Search over share of Ga replaced by Al for a target lattice parameter b of Zn3Ga2O6 (R3m)

The question was at which share of Ga replaced by Al the lattice parameter b of Zn3Ga2O6 (R3m) reached 3.17 Å, within 0.01 Å. I answered it with calculations using PBE in VASP. The calculations could only be run at 0, 25, 50, 75 and 100 %.

At 50 %, the first result was 3.19 Å. The value was above the target, but a single run gave no direction, so I tried 75 % as well. That gave 3.17 Å. The result was within the tolerance, which ended the search after two runs.